Calculations with revPBE in the unnamed plane-wave code are used to find the volume per atom at which Be (diamond) has a pressure of 4.2 GPa. A deviation of up to 0.5 GPa is accepted. A run can be set up at 13.236, 13.838, 14.44, 15.041, 15.644, 16.245 and 16.846 Å³, but not at any other setting.

The first setting is 15.644 Å³, and it gives -1.5 GPa. So far the result is too low. It is known that a smaller volume means a higher pressure. This points to 14.44 Å³ as the next setting, which gives 1.8 GPa.

A straight line through the last two points crosses the target at about 13.56 Å³. Of the available settings, 13.838 Å³ is nearest. It gives 4.0 GPa. This is within the tolerance, and the search ends after three runs.

All runs are collected here in the order they were carried out.

<table>
<tr><th>volume per atom (Å³)</th><th>pressure (GPa)</th></tr>
<tr><td>15.644</td><td>-1.5</td></tr>
<tr><td>14.44</td><td>1.8</td></tr>
<tr><td>13.838</td><td>4.0</td></tr>
</table>